# Selecting from crystals that contain silver by maximum zone-centre phonon frequency without LO shift

We look for a crystal among 12 crystals that contain silver with a maximum zone-centre phonon frequency without LO shift of 241.52 cm⁻¹, to within 10.00 cm⁻¹. Each candidate is calculated separately, using SevenNet-0 in SevenNet.

For each candidate, the mean nearest-neighbour distance is already available from earlier calculations. The values are as follows.

```json
[
  {"candidate": "LaAg2SbSe2O2 (P4mm)", "mean nearest-neighbour distance (Å)": 2.525},
  {"candidate": "Zn2Ag (I4/mcm)", "mean nearest-neighbour distance (Å)": 2.625},
  {"candidate": "ZnAgSbO4 (I-4)", "mean nearest-neighbour distance (Å)": 1.993},
  {"candidate": "CuAg2Sn (Pmn2_1)", "mean nearest-neighbour distance (Å)": 2.855},
  {"candidate": "Ag2SnF6 (P-31m)", "mean nearest-neighbour distance (Å)": 2.125},
  {"candidate": "ThCuAgS3 (Cmcm)", "mean nearest-neighbour distance (Å)": 2.477},
  {"candidate": "Co2CuAg (P-6m2)", "mean nearest-neighbour distance (Å)": 2.567},
  {"candidate": "LiAg5F6 (P-3m1)", "mean nearest-neighbour distance (Å)": 2.411},
  {"candidate": "AgAu2Sn3 (R-3c)", "mean nearest-neighbour distance (Å)": 2.889},
  {"candidate": "AgHg2N (P4/mmm)", "mean nearest-neighbour distance (Å)": 2.274},
  {"candidate": "Tl2Ag2AsCl (Pmn2_1)", "mean nearest-neighbour distance (Å)": 2.677},
  {"candidate": "Cu2AgAu (Pmm2)", "mean nearest-neighbour distance (Å)": 2.706}
]
```

Earlier results for crystals that contain silver show that those with a larger mean nearest-neighbour distance mostly have a lower maximum zone-centre phonon frequency without LO shift. This guides which candidate to try next.

The search begins with AgHg2N, whose maximum zone-centre phonon frequency without LO shift is 489.61 cm⁻¹.

The result is above the target. We move to a crystal with a larger mean nearest-neighbour distance, Cu2AgAu at 2.706 Å, and obtain 201.90 cm⁻¹.

Fitting a straight line to the last two results places the target at a mean nearest-neighbour distance of about 2.647 Å. Zn2Ag, at 2.625 Å, is the closest of those left, and its result is 208.43 cm⁻¹.

The result is below the target. We move to a crystal with a smaller mean nearest-neighbour distance, Co2CuAg at 2.567 Å, and obtain 249.38 cm⁻¹.

This crystal therefore meets the target of 241.52 cm⁻¹, and the search is complete after four runs.